HoGa3Cd2Co (P-4m2): adjusting the biaxial strain in the (001) plane to match a given in-plane stress

We want the biaxial strain in the (001) plane that brings the in-plane stress of HoGa3Cd2Co (P-4m2) to 2.467 GPa, with a tolerance of 0.300 GPa. To find it, we run calculations with MACE-MPA-0 in MACE 0.3.16 at several settings. The available settings are limited to -3, -1.5, +1.5 and +3 %.

At -1.5 %, the first calculation gives -1.930 GPa.

So far the result is too low. Here it helps that more stretching needs more tensile stress. Following that, we move to +1.5 %, which gives 1.620 GPa.

Still short of the target after a step in the right direction. We try +3 %, further on, and get 2.983 GPa.

Settings +1.5 % and +3 % sit next to each other and bracket the target of 2.467 GPa, but both results fall outside the tolerance. So there is no setting to report, only the closest one, +3 %, which gives 2.983 GPa. Interpolating linearly between the two gives an estimate of about +2.4 %.